Volume per atom of Al (fcc) as a function of biaxial strain in the plane normal to [001]

We want the biaxial strain in the plane normal to [001] at which Al (fcc) has a volume per atom of 16.08 Å³, give or take 0.03 Å³. I used r2SCAN in the unnamed plane-wave code to find it. The runs are limited to 0, +0.5, +1, +1.5, +2, +2.5 and +3 %.

I started at +2 %. That gives 16.26 Å³.

The current value is too high. The relevant fact here is that stretching a crystal usually gives it more volume. Following it, the next setting is +1.5 %. That run gives 16.17 Å³.

Drawing a straight line through the last two points puts the target near +1.00 %. The nearest setting I can use is +1 %. It gives 16.08 Å³.

This is close enough to 16.08 Å³. The search ends after three runs.

For reference, this is the full list of runs in order.

| strain (%) | volume per atom (Å³) |
|---|---|
| 2 | 16.26 |
| 1.5 | 16.17 |
| 1 | 16.08 |